Among 12 crystals that contain calcium, one with a formation energy of −1.200 eV/atom, within 0.090 eV/atom, is sought. Calculations use SevenNet-l3i5 in SevenNet, one candidate per run.

The table lists the volume per atom of every candidate, taken from earlier calculations.

| candidate | structure | volume per atom (Å³) |
|---|---|---|
| SrCaZr2O6 | Imm2 | 13.96 |
| Na3CaLuSe4 | P-43m | 30.67 |
| Ca3SiO | Pm-3m | 21.08 |
| CaClF | P6_3/mmc | 18.75 |
| Ca2ZrSnO6 | P4/mmm | 13.92 |
| CaTiO3 | I4/mcm | 11.51 |
| Ca2SnO4 | I4/mmm | 14.20 |
| CaZrTi2O6 | Fm-3m | 11.69 |
| CaHf2PbO6 | P4/mmm | 14.10 |
| BaCaAs | I4/mmm | 33.41 |
| CaSO4 | Pmn2_1 | 13.65 |
| BaCaW2S6 | P4/mmm | 22.15 |

Earlier results for crystals that contain calcium show that those with a larger volume per atom mostly have a higher formation energy. This guides the choice of the next candidate. The first candidate is CaClF, with a formation energy of −3.137 eV/atom. BaCaAs follows, chosen for its larger volume per atom of 33.41 Å³. Result: −0.787 eV/atom. A straight line through the last two results puts the target at a volume per atom of about 30.83 Å³. Closest among those left is Na3CaLuSe4 (30.67 Å³), which gives −1.250 eV/atom. The result lies within the tolerance, so the search stops at this crystal.